# Tuning the minimum direct gap of Sr2TiSnO6 (Fm-3m) by strain along [110] under uniaxial stress

The target is a minimum direct gap of 3.097 eV for Sr2TiSnO6 (Fm-3m), with an accepted deviation of 0.007 eV. The required strain along [110] under uniaxial stress is found from a series of PBEsol calculations in GPAW. The available settings are limited to 0, +1, +2 and +3 %, and no runs are possible at other values.

The first run is made at 0 % and gives 3.196 eV.

With the first run made at a limit of the range and its value too high, settings on only one side are left for consideration. +1 % is selected next. The result is 3.149 eV.

The last two runs are joined by a straight line, which meets the target at roughly +2.1 %. A run at +2 %, the nearest available setting, yields 3.100 eV.

The search therefore ends, the target of 3.097 eV having been reached within the tolerance after three runs.